This search covers 16 crystals of space group R-3m. The target is an elastic constant C33 of 82.8 GPa, within 10.0 GPa. PET-OMat-S calculations in UPET are run for one candidate at a time. The candidates and their volumes per atom, known from earlier calculations, are shown in the table below.

| candidate | volume per atom (Å³) |
|---|---|
| AuBiSe2 | 24.70 |
| LaMg2Co9 | 13.89 |
| Al2Ni5Pt | 12.03 |
| Ti3Co4Rh | 12.79 |
| HfTa2Nb2N5 | 11.08 |
| Sc4Ga2PtIr | 18.20 |
| TiNbH4 | 7.62 |
| Hf2W2C3 | 12.79 |
| Y4MgScIr2 | 22.69 |
| TiW4 | 16.08 |
| Li6ScPb | 19.75 |
| Na6TeC | 28.34 |
| NbMoSi2 | 16.36 |
| Mn3Fe5Pt2 | 12.21 |
| Co3Pt2Si10 | 14.20 |
| CdSnSeS | 24.41 |

Among crystals of space group R-3m, a larger volume per atom mostly goes with a lower elastic constant C33. The search uses this rule to choose the next candidate.

The search begins with Hf2W2C3, which gives an elastic constant C33 of 381.9 GPa. This is too high. A crystal with a larger volume per atom is next: Na6TeC, with 28.34 Å³. It gives 3.5 GPa. From a linear estimate through the last two points, the target lies at a volume per atom of about 25.08 Å³. AuBiSe2, at 24.70 Å³, comes closest and returns 72.2 GPa. The target is estimated at a volume per atom of about 24.14 Å³ by a straight line through the last two points, and CdSnSeS, with 24.41 Å³, is the closest remaining choice. It gives 84.9 GPa. This crystal fulfils the target of 82.8 GPa. The search is complete.